### Setting the volume per atom of KMgF3 (cubic perovskite) by varying the biaxial strain in the (110) plane

The aim is a volume per atom of 13.29 Å³ for KMgF3 (cubic perovskite), within 0.02 Å³. The biaxial strain in the (110) plane required is searched for with PBE in VASP. No settings other than -1, -0.5, 0, +0.5 and +1 % were considered in the runs.

The search is started at +1 %, which gives 13.43 Å³. So far the value is too high. 0 % is tried next, since stretching a crystal usually gives it more volume. It gives 13.25 Å³. As the target falls between the values obtained at 0 % and +1 %, +0.5 % is chosen next, lying between them. The result is 13.34 Å³. The target of 13.29 Å³ falls between the results for 0 % and +0.5 %, which are adjacent settings, yet neither result is within the tolerance. 0 % comes closest, at 13.25 Å³. A straight line between the two results gives about +0.22 %.